### Finding the share of Sn replaced by Si at which Li2SnF6 (P321) reaches a target lattice parameter c

Here the share of Sn replaced by Si is varied until the lattice parameter c of Li2SnF6 (P321) comes to 4.62 Å, allowing 0.01 Å either way. Each run is a SevenNet-l3i5+D3(BJ) calculation in SevenNet 0.13.0. Of all the settings one might want, only 0, 33.3, 66.7 and 100 % can actually be computed.

The first run, at 0 %, gives 4.67 Å. The first run used a setting at one end of the range, and its value came out too high. That leaves only the settings on one side, so the next run uses 66.7 %. It gives 4.59 Å.

A linear estimate based on the last two runs suggests 42 %. The closest setting is 33.3 %, and the calculation there gives 4.62 Å. That falls within the tolerance around the target, which ends the search.